Target: a minimum direct gap of 2.773 eV for MgZnGe2O6 (R3), within 0.030 eV, set by biaxial strain in the (0001) plane. Runs use PBEsol in VASP 6.6.1. Calculations are available only at -2, -1, 0, +1 and +2 %.

At −2 %, the first result is 3.317 eV. The first run used an extreme setting and gave a value that is too high, which leaves settings on one side only. The next is 0 %, giving 3.064 eV.

By a straight line through the last two results, the target lies at about +2.3 %. Run at the nearest setting, +2 %: 2.762 eV. The target 2.773 eV is met within the tolerance, which ends the search after three runs.